Our task is to find the biaxial strain in the (001) plane at which MgAg3 (Cu3Au type) has a Fermi velocity of 12.674 ×10⁵ m/s, within 0.030 ×10⁵ m/s. Calculations with WC, run in Quantum ESPRESSO, will answer it. Before these calculations, the structures were relaxed with a different method, PBEsol. The choice is restricted to 0, +0.5, +1 and +1.5 %, since these are the only settings at which a run can be made.

At +0.5 %, the starting point, the result is 12.555 ×10⁵ m/s. We are below the target, and one run cannot show the way. A second run, at +1.5 %, gives 12.136 ×10⁵ m/s. The last two points, joined by a straight line, reach the target at about +0.22 %. At 0 %, the nearest setting, the result is 12.671 ×10⁵ m/s. This meets the tolerance, and no further runs are needed.

For reference, every run from the steps above is collected in the following table, in the order in which it was made.

| strain (%) | mean Fermi velocity (×10⁵ m/s) |
|---|---|
| 0.5 | 12.555 |
| 1.5 | 12.136 |
| 0 | 12.671 |